This memo tracks a search: for NaI (rock salt), what biaxial strain in the (001) plane brings the minimum direct gap to 3.59 eV within 0.01 eV? Each run uses PBEsol in FLEUR. The settings available for runs are -1.2, 0, +1.2 and +2.4 %, and only those.

We start at +1.2 % and get 3.55 eV. That is too low, and one run does not show which way to move, so the second run goes at +2.4 %. It gives 3.50 eV. The straight line through the two most recent runs hits the target around +0.2 %. At 0 %, the nearest available setting, we get 3.61 eV. The search ends without a match. 0 % and +1.2 % are neighbouring settings whose results bracket 3.59 eV, yet both miss the tolerance. Best available: 0 %, with 3.61 eV. Interpolating linearly between them gives about +0.4 %.